The aim is to find, among 12 films that contain sodium, one with an electron affinity of 3.0 eV, to within 0.1 eV. Candidates are calculated one after another with PBEsol, using GPAW 26.7.0. These values rest on structures relaxed earlier with PBE. Here are the band gaps of all candidates, taken from earlier calculations.

| candidate | crystal structure | film | band gap (eV) |
|---|---|---|---|
| NaBiSe2(001) | Fd-3m | 15.1 Å | 1.31 |
| Na4ZrCO6(100) | C2 | 14.0 Å | 2.96 |
| NaLiSe(110) | – | 10 Å, Li at the surface | 2.23 |
| NaYF4(11-20) | R-3m | 7.9 Å | 6.15 |
| NaS(11-20) | P6_3/mmc | 11.3 Å | 1.13 |
| NaZnSb(100) | – | 9 Å, Zn at the surface | 0.20 |
| Na2MgZnSb2(100) | – | 9 Å, Mg at the surface | 0.31 |
| Na3PSe4(100) | P-42_1c | 11.1 Å | 1.44 |
| NaNO2(010) | Imm2 | 13.7 Å | 1.91 |
| NaAgSe(110) | – | 10 Å, Ag at the surface | 0.48 |
| NaBiF4(11-20) | R-3m | 8.2 Å | 4.26 |
| Na2Te(010) | Pnma | 9.6 Å | 1.64 |

In previous results for films that contain sodium, the electron affinity is mostly smaller when the band gap is larger. That trend guides which candidate to try.

For NaNO2(010), the first candidate, the result is 4.3 eV.

That is above the target, so the next candidate has a larger band gap: NaBiF4(11-20), at 4.26 eV. It gives 2.4 eV.

From the last two results, a straight line meets the target at a band gap of roughly 3.52 eV. Among those left, Na4ZrCO6(100) is nearest with 2.96 eV, and its result is 1.5 eV.

For Na4ZrCO6(100) the value went the wrong way. This shows that band gap is only a rough guide, and the search continues. Since the value lies below the target, we take NaLiSe(110), whose band gap is smaller at 2.23 eV. Its result is 3.0 eV.

So this crystal meets the target 3.0 eV, and no further candidates need to be checked.